At which biaxial strain in the (001) plane does the mean nearest-neighbour distance of KLaZrTiO6 (I-4) come to 2.113 Å, within 0.001 Å? This is answered with calculations using PBEsol in GPAW. The choice is limited to -1.5, 0, +1.5 and +3 %, because runs were possible only at these settings.

Starting at 0 % gives a value of 2.100 Å. Up to this point the value was too low. It is known that stretching a crystal usually moves its atoms apart, so the search moved to +3 % and obtained 2.113 Å. The result lies close enough to 2.113 Å to count as a match, and the search stopped here.